For Sr4As2O (I4/mmm), the aim is a density of 4.621 g/cm³, within 0.006 g/cm³. The strain along [110] under uniaxial stress is varied, and each setting is calculated with PET-OMAD-S in UPET. Calculations are available only at -1.5, 0, +1.5 and +3 %.

The first setting tried is 0 %. It gives 4.588 g/cm³. Because stretching a crystal usually lowers its density, the search can respond to a value that is too low in a definite way. It continues with -1.5 %. That run gives 4.625 g/cm³. With this value the target is reached within the tolerance. The search is complete.